Which of the crystals that contain calcium has the wanted band gap

Using CP2K with PBE+D3, the band gap is calculated for one of 12 crystals that contain calcium after another, until one comes within 0.200 eV of 7.206 eV. From earlier calculations, the candidates have the following values of formation energy.

```
candidate       structure  formation energy (eV/atom)
CaF2             fluorite                      -3.960
Ca4B3SbO10             Cm                      -2.664
CaSn2PbO6           I-42m                      -1.731
CaAl2In2             Imm2                      -0.181
Ca2ZnBi2             Ibam                      -0.646
CaBr2            fluorite                      -2.267
CaCd2S3              Cmmm                      -0.882
Ca5Se4O            I4/mmm                      -2.137
Ba3CaMg2B3O9F3         R3                      -2.988
CaZn2                Imma                      -0.266
Ca2InGe              Fmmm                      -0.576
BaCa2Sb2           Cmc2_1                      -1.082
```

In earlier results for crystals that contain calcium, the ones with a higher formation energy mostly had a smaller band gap. This serves as a guide for the search.

A first calculation for Ca2InGe yields a band gap of 0.000 eV. The value falls short, so the search turns to CaF2, whose formation energy is lower at -3.960 eV/atom. Its result is 7.165 eV. This is the crystal that was being looked for, so the search ends here.